Finding the thickness of a film with (11-20) faces that gives Y (hcp) a target work function

Goal: a work function of 2.217 eV for Y (hcp), within 0.007 eV, by varying the thickness of a film with (11-20) faces. All runs use PBEsol in SIESTA. Runs are possible only at 3.6, 5.4, 7.2 and 9 Å.

At 9 Å, the first calculation gives 2.240 eV.

The value from the first run, made at an end of the range, is too high. The settings left all lie on one side. The next run uses 7.2 Å and yields 2.219 eV.

With this result inside the tolerance, the search for 2.217 eV is complete.